Calculations with PBE, run in CP2K, were used to find the biaxial strain in the (10-10) plane that brings the band gap of Ca2TeSe (R-3m) to 1.429 eV, allowing a deviation of 0.010 eV. For this question the available runs cover -3, -2, -1 and 0 % only.

Starting at 0 %, the calculation gives 1.620 eV. Too high at the extreme setting, so the next run moves inward. At −2 % the result is 1.497 eV.

A linear estimate from the last two results puts the target near −3.1 %, so the next run is at −3 %, the closest setting available, and gives 1.424 eV. This meets the target of 1.429 eV within the tolerance, and the search is complete.